I ran CHGNet 0.3.0 in the chgnet package to find the biaxial strain in the (001) plane at which ZrHfTi2O8 (P-1) reaches a mean nearest-neighbour distance of 1.988 Å. The tolerance was 0.001 Å. The settings available to me are -2, -1, 0, +1 and +2 %, and nothing in between.

Starting at 0 %, I got 1.993 Å. The current value is too high. The relevant fact here is that stretching a crystal usually moves its atoms apart. Following it, the next setting is -2 %. That run gives 1.977 Å. The linear estimate from the last two runs is about -0.6 %. I used -1 %, the closest setting, and got 1.988 Å. This is close enough to 1.988 Å. The search ends after three runs.